# Using the shear strain between [100] and [001] to bring the minimum direct gap of Al2GaAs2P (Imm2) to a chosen value

What we set out to find was the shear strain between [100] and [001] that brought the minimum direct gap of Al2GaAs2P (Imm2) to 1.292 eV within 0.020 eV, using rev-vdW-DF2 calculations in CP2K. Only the settings 0, +2.25, +4.5 and +6.75 % are admissible for the calculations.

We opened with a run at 0 %. It returned 1.478 eV. That first run, at the outermost setting, gave a value that was too high. Nothing lay past it, so we went the other way to +4.5 %, and the result was 1.283 eV. So +4.5 % did it, with 1.283 eV.